Using the unnamed code with PBEsol, I determine at which biaxial strain in the (100) plane the volume per atom of TaWAs2 (Pmm2) is 16.22 Å³, to within 0.03 Å³. I can run the calculations only at the following settings: -3.6, -2.4, -1.2 and 0 %.

I begin with a run at 0 % and obtain 16.43 Å³. The result so far is too high. Since stretching a crystal usually gives it more volume, I move to −1.2 %, which gives 16.22 Å³. The result lies within the tolerance. I end the search after two runs.